# The biaxial strain in the (001) plane that gives TaRuSi (Ima2) a chosen volume per atom

At what biaxial strain in the (001) plane does the volume per atom of TaRuSi (Ima2) come to 14.99 Å³, within a tolerance of 0.01 Å³? Calculations with SevenNet-0 in SevenNet are used to find out. Calculations for this entry are available only at -1, 0, +1 and +2 %.

Starting at 0 %, the calculation gives 14.80 Å³.
So far the result is too low. It is known that stretching a crystal usually gives it more volume, so +1 % is the natural next step, and it gives 14.89 Å³.
A linear estimate from the last two results puts the target near +2.1 %, so the next run is at +2 %, the closest setting available, and gives 14.99 Å³.
The value is close enough to the target of 14.99 Å³, which ends the search after three runs.